### Worked exercise: screening crystals that contain sodium for a given effective hole mass

We searched among 13 crystals that contain sodium for one with an effective hole mass of 3.0 mₑ, within 0.1 mₑ, calculating the effective hole mass of one candidate at a time with mBJ in VASP. The structures used here had first been relaxed with a different method, PBE. Before the search, we gathered the band gap of each candidate from earlier calculations:

```
candidate         structure  band gap (eV)
NaLiNb2O6                R3          3.925
NaCrO2                 C2/m          3.607
NaLiTa2O6                R3          4.599
Na2AlInSi4O12            C2          6.362
NaLaPb2O6             I-42m          0.516
NaLaHf2O6             I-42m          4.086
Na3IO                 Pm-3m          3.793
NaLiSe2            P6_3/mmc          1.154
Na2CaIN              P4/mmm          1.354
NaLaZr2O6             I-42m          4.053
NaCrSe2                C2/m          1.741
NaLiTe2            P6_3/mmc          0.491
NaBeAs         half-Heusler          2.427
```

Among crystals that contain sodium, earlier results showed that the effective hole mass was mostly larger where the band gap was larger. The search followed this trend. For the first candidate, NaLaPb2O6, the calculation gave 0.8 mₑ. The last value fell short of the target, so NaCrO2, with its larger band gap of 3.607 eV, was calculated next, giving 3.0 mₑ. The value was close enough to 3.0 mₑ, and the search stopped with this crystal.